# Dependence of the lattice parameter c of ZrGe2 (Cmcm) on the share of Ge replaced by Si

To find the share of Ge replaced by Si for which the lattice parameter c of ZrGe2 (Cmcm) is 7.503 Å (within 0.009 Å), I ran a series of PBEsol calculations in GPAW. Only 0, 25, 62.5, 75 and 100 % can be used as settings.

Starting at 0 %, I obtain 7.679 Å. First run: an extreme setting, and the value is too high. There is nothing further out in that direction, so the search moves the other way. 25 % gives 7.646 Å. Since the last step did not go far enough, I moved on to 62.5 % and obtained 7.576 Å. That moved the result toward the target without reaching it, so the next run was further along, at 100 %. It yields 7.503 Å. This falls within the tolerance, which ends the search after four runs.